Target band gap: a search across crystals of space group Cm that contain nitrogen

The aim of this search is a band gap of 4.01 eV within 0.08 eV among 10 crystals of space group Cm that contain nitrogen. The band gap of each candidate was calculated individually with WC in GPAW. I took the geometries from a prior relaxation with PBEsol. The mean atomic mass of each candidate is already known and is listed in the following table.

\begin{tabular}{lr}
\hline
candidate & mean atomic mass (u) \\
\hline
ScAlGaIn3N6 & 47.51 \\
Al3InAs3N & 54.32 \\
AlGaB2N4 & 21.79 \\
AlGaIn2N4 & 47.80 \\
InPN2O & 37.96 \\
GaInN2 & 53.14 \\
TiCrCN & 31.47 \\
SiGeSnN4 & 39.35 \\
ScGa5N6 & 39.80 \\
YGa2N3 & 45.06 \\
\hline
\end{tabular}

In earlier results for crystals of space group Cm that contain nitrogen, the ones whose mean atomic mass is higher mostly have a band gap that is smaller. This trend, which I apply only within crystals of space group Cm that contain nitrogen, guided the choice. The band gap of InPN2O, the first candidate, is 2.31 eV. To raise the result, I turned to AlGaB2N4, which has a lower mean atomic mass of 21.79 u. Its result is 3.96 eV. This crystal is therefore the one I was looking for.